Determination of the volume per atom at which C (diamond) attains a specified pressure

At what volume per atom does the pressure of C (diamond) reach -7 GPa, within 2 GPa? Calculations with BLYP+D4 in VASP are used to answer this. Results can be obtained at 5.445, 5.558, 5.785 and 6.012 Å³ and at no other setting.

At 6.012 Å³, the starting point, the result is -21 GPa.

The search has so far produced a value that is too low. Because a smaller volume means a higher pressure, it proceeds to 5.785 Å³, where the result is -7 GPa.

The result meets the target within the tolerance, and the search stops here, after two runs.